### Finding the biaxial strain in the (0001) plane that gives Mo4Te6SeS (P3m1) a chosen volume per atom

This section searches for the biaxial strain in the (0001) plane that gives Mo4Te6SeS (P3m1) a volume per atom of 24.278 Å³, within 0.060 Å³, using r2SCAN+rVV10 in VASP. Runs are limited to -1.6, -0.8, 0, +0.8 and +1.6 %, and no other setting can be chosen.

The first run, at 0 %, gives 23.984 Å³. The current value is too low. Since stretching a crystal usually gives it more volume, the next setting has to lie on the side that corrects this, which is +1.6 %. It gives 24.532 Å³. A linear estimate based on the last two runs points to about +0.86 %. At +0.8 %, the closest setting available, we obtain 24.272 Å³. This meets the target within the tolerance, and the search is complete after three runs.

The runs from this workflow are gathered in the table below, in the order of execution.

```
strain (%)  volume per atom (Å³)
0                         23.984
1.6                       24.532
0.8                       24.272
```